# Finding a crystal with a chosen ionisation energy among films that contain arsenic

Among 15 films that contain arsenic, I looked for one with an ionisation energy of 5.490 eV, within 0.050 eV. I calculated the ionisation energy with PBE in Quantum ESPRESSO, one candidate at a time.

Earlier calculations give the band gap for all candidates. I list them below.

```
candidate           crystal structure   film  band gap (eV)
Al2GaAsP2(010)                   Imm2  7.9 Å          1.203
In5SbAsP3(11-20)                  R3m  4.3 Å          1.581
HgGeAsN(11-20)                   P3m1  3.9 Å          1.595
Ca2As(100)                     I4/mmm  4.6 Å          0.190
Li2Zn2AsP(11-20)                  R3m  8.3 Å          1.147
GaInAs2(11-20)                    R3m  8.4 Å          0.923
AlBAs2(11-20)                     R3m  9.3 Å          0.435
BeSnAs2(11-20)                    R3m  8.0 Å          0.398
Ga2In3As3P2(11-20)                R3m  8.4 Å          1.096
In3AsP2(11-20)                   P3m1  8.5 Å          1.060
Ga2In3AsP4(11-20)                 R3m  6.2 Å          0.634
Al4Sb2AsP(11-20)                  R3m  8.4 Å          0.910
Ga5InAs6(010)                      Cm  6.2 Å          0.374
AlGa2As2P(100)                   Imm2  8.0 Å          1.161
Al5As3P2(11-20)                   R3m  8.0 Å          1.240
```

The choice of candidates follows earlier results for films that contain arsenic: there, those whose band gap is larger mostly have an ionisation energy that is higher as well. I calculated AlGa2As2P(100) first. The result was 5.207 eV. To bring the value up, I turned to a crystal with a larger band gap. That was Al5As3P2(11-20), at 1.240 eV, which gave 5.494 eV. That matches the target of 5.490 eV within the tolerance, which makes this crystal the one sought. The search took two runs.